Which of the films that contain bismuth meets a set ionisation energy

Target: an ionisation energy of 7.7 eV, within 0.1 eV, from a pool of 16 films that contain bismuth. Each run covers one candidate, using r2SCAN in the unnamed plane-wave code. The table below lists the band gap for each candidate, as known from earlier calculations.

| candidate | crystal structure | film | band gap (eV) |
|---|---|---|---|
| Sc2BiP(11-20) | P6_3/mmc | 3.8 Å | 0.89 |
| LaBiTeO2(100) | I4mm | 6.1 Å | 0.41 |
| Li2NbBiO6(11-20) | R-3 | 10.4 Å | 1.42 |
| LaBiO4(001) | C2/c | 6.2 Å | 1.24 |
| GaBi(110) | zinc blende | 9.0 Å | 0.28 |
| SrBi2O6(11-20) | P-31m | 8.4 Å | 1.25 |
| Sr2ZnBiP(010) | P2_1/m | 4.5 Å | 1.40 |
| Sr2ScBiO6(11-20) | R-3 | 5.8 Å | 1.83 |
| Na3BiO4(100) | I-42m | 10.5 Å | 1.30 |
| BiVO4(100) | I4_1/amd | 3.7 Å | 3.68 |
| NbBiO4(110) | Cmc2_1 | 7.6 Å | 2.90 |
| AlInBiAs(11-20) | R3m | 15.6 Å | 0.55 |
| AlGaBi2(11-20) | P3m1 | 11.2 Å | 0.60 |
| GaIn4Bi3As2(100) | I-4m2 | 9.2 Å | 0.20 |
| Ga2BiSb(11-20) | R3m | 11.2 Å | 0.32 |
| Ga4CdBi4S(010) | R3m | 6.6 Å | 0.41 |

Earlier results for films that contain bismuth show that those with a larger band gap mostly have a higher ionisation energy. This guides the choice of candidates.

First up is LaBiTeO2(100): 4.6 eV.

Below target, so we choose a larger band gap. NbBiO4(110) (2.90 eV) gives 7.0 eV.

A linear estimate based on the last two results gives a band gap of about 3.63 eV. Of the remaining crystals, BiVO4(100) is closest at 3.68 eV, and its result is 7.7 eV.

With this result, the crystal that was looked for is found after three runs.